Among 9 crystals of space group P4/mmm that contain copper, we looked for a crystal whose maximum zone-centre phonon frequency without LO shift came to 286 cm⁻¹, to within 5 cm⁻¹, running PBE in VASP for one candidate at a time. The table below gave the mean nearest-neighbour distance for every candidate, taken from earlier calculations.

```
candidate  mean nearest-neighbour distance (Å)
CuAgCl2                                   2.70
AlCu2Rh                                   2.56
LiCuBr2                                   2.72
LiCuI2                                    2.92
AlCu3                                     2.60
LiCuF2                                    2.06
Ti2CoCu                                   2.60
InCu                                      2.88
LiCuCl2                                   2.57
```

Among crystals of space group P4/mmm that contain copper, earlier results showed a larger mean nearest-neighbour distance mostly going with a lower maximum zone-centre phonon frequency without LO shift, and that guided which candidate we picked. First up was LiCuBr2. Its maximum zone-centre phonon frequency without LO shift was 167 cm⁻¹. To bring the value up, the next pick had a smaller mean nearest-neighbour distance. It was AlCu2Rh, whose mean nearest-neighbour distance was 2.56 Å, and the result was 288 cm⁻¹. This was the crystal we wanted, so we stopped there.